For Ga2InSb3 (Imm2), the biaxial strain in the (001) plane is to be found at which the volume per atom equals 30.962 Å³ within 0.060 Å³. To this end, a series of calculations is performed in UPET 0.3.1 with PET-MAD-S 1.6. Runs were possible at -2, -1, 0, +1 and +2 % only, and the discussion below is confined to these settings.

Beginning at 0 %, the first run returns 30.846 Å³.

At +1 %, the calculation gives 31.160 Å³. This setting was selected because the preceding value was too low and because stretching a crystal usually gives it more volume.

It follows that none of the available settings satisfies the criterion. The target of 30.962 Å³ lies between the values obtained at 0 % and +1 %, two neighbouring settings, but each deviates by more than the tolerance. The smaller deviation belongs to 0 %, at 30.846 Å³. By linear interpolation, the target would be reached at approximately +0.4 %.